Identifying a crystal with a specified minimum direct gap among crystals that contain indium

The aim was to find which of 12 crystals that contain indium has a minimum direct gap of 1.236 eV, within 0.060 eV. Candidates were calculated one after another using r2SCAN+D4 in VASP. Previous calculations give the volume per atom of all candidates. They are summarised in the table that follows.

| candidate | structure | volume per atom (Å³) |
|---|---|---|
| ZnIn2S4 | R3m | 22.80 |
| AlInP2 | P-4m2 | 22.69 |
| InAlSb2 | P3m1 | 31.91 |
| GaInAg2Te4 | Fmm2 | 31.84 |
| AlInAs2 | P-4m2 | 25.22 |
| InSb2BrO4 | P4/mmm | 15.58 |
| In2TeSe | P6_3mc | 33.15 |
| NaInCl4 | P3m1 | 24.37 |
| GaIn3S4 | P3m1 | 25.27 |
| AlInP2 | P3m1 | 22.75 |
| Al2GaInSb4 | P-4m2 | 30.36 |
| InHO2 | Pmn2_1 | 9.97 |

Among crystals that contain indium, a larger volume per atom mostly goes with a smaller minimum direct gap, according to earlier results. We use this to guide the search. For the first candidate, GaInAg2Te4, the minimum direct gap came out as 0.201 eV. With the result below the target, we turned to AlInP2 (P-4m2), whose volume per atom of 22.69 Å³ is smaller. It yielded 2.137 eV. A linear estimate from the last two results places the target near a volume per atom of 26.95 Å³. The closest remaining candidate is GaIn3S4 (25.27 Å³), which gave 1.295 eV. It is therefore the crystal that was looked for. The search required three runs.